From 9 crystals that contain lithium, find one with an elastic constant C33 of 42.0 GPa, to within 3.0 GPa. Candidates are calculated singly with PBE+D3(BJ) in CP2K. The volume per atom of each candidate is known from earlier calculations:

```
candidate         volume per atom (Å³)
LiAlS2 (R3m)                    19.059
LiCl (wurtzite)                 19.893
LiAsO2 (R-3m)                   10.577
LiSbO2 (R-3m)                   12.715
LiInTe2 (I-42d)                 32.032
LiAlTe2 (R3m)                   28.439
Li3Ag (P6_3/mmc)                15.556
LiAlSe2 (R3m)                   22.426
Li3SI (R3)                      20.095
```

For crystals that contain lithium, earlier results suggest that a larger volume per atom mostly comes with a lower elastic constant C33. The candidates are picked with this in mind.

The search begins with Li3SI, which gives 56.5 GPa. Too high. Next is LiAlSe2, chosen for its larger volume per atom of 22.426 Å³, and it gives 59.2 GPa. The result for LiAlSe2 moved away from the target, against the rule of thumb, so volume per atom is not all that counts. The search continues. To bring the value down, LiAlTe2 is taken next, since its volume per atom is larger (28.439 Å³). The result is 51.4 GPa. The result lies above the target, so LiInTe2, whose volume per atom is larger at 32.032 Å³, is tried. It gives 43.4 GPa. Match found. The search is complete after four runs.